Among 11 sheets that contain selenium, one with an electron affinity of 4.167 eV (tolerance 0.060 eV) is sought. Candidates are calculated one after the other with LDA in GPAW. The crystal structures used here had been relaxed beforehand with r2SCAN+D3(BJ).

The following table lists the band gap of each candidate, taken from earlier calculations.

<table>
<tr><th>candidate</th><th>form</th><th>band gap (eV)</th></tr>
<tr><td>MoTeSe</td><td>3 layers</td><td>0.95</td></tr>
<tr><td>WTeSe</td><td>4 layers</td><td>0.68</td></tr>
<tr><td>GeSn2Se6</td><td>2 layers</td><td>0.25</td></tr>
<tr><td>MoSe2</td><td>2 layers</td><td>1.16</td></tr>
<tr><td>Bi2Se3</td><td>3 layers</td><td>0.38</td></tr>
<tr><td>ZrHfSe2S2</td><td>2 layers</td><td>0.48</td></tr>
<tr><td>HfTiSe2S2</td><td>single layer</td><td>0.00</td></tr>
<tr><td>HfSn2Se5S</td><td>single layer</td><td>0.29</td></tr>
<tr><td>Sb2TeSe2</td><td>turned 180°, Se over Se</td><td>0.59</td></tr>
<tr><td>ZrSeS</td><td>single layer</td><td>0.68</td></tr>
<tr><td>ZrHf2Se6</td><td>single layer</td><td>0.41</td></tr>
</table>

Among sheets that contain selenium, a larger band gap has mostly gone together with a smaller electron affinity in earlier results. The search uses this as a guide. Starting with ZrHfSe2S2, we obtain an electron affinity of 5.540 eV. The result lies above the target. We therefore move to a larger band gap and calculate MoSe2 (1.16 eV), which yields 4.216 eV. This crystal therefore meets the requirement, which completes the search.